The aim is to find the biaxial strain in its plane at which the band gap of La2GeBr2 (single layer) equals 0.42 eV to within 0.01 eV. Calculations were performed with PBEsol in PySCF. Prior to these calculations, the crystal structures were relaxed with r2SCAN. Calculations are available only at 0, +0.8, +1.6 and +2.4 %.

Starting at +0.8 %, the calculation gives 0.32 eV. This is below the target. A single run does not show which direction to take, so a second run was made at +2.4 %, giving 0.42 eV. The deviation from the target of 0.42 eV is within the tolerance, and the search ends after two runs.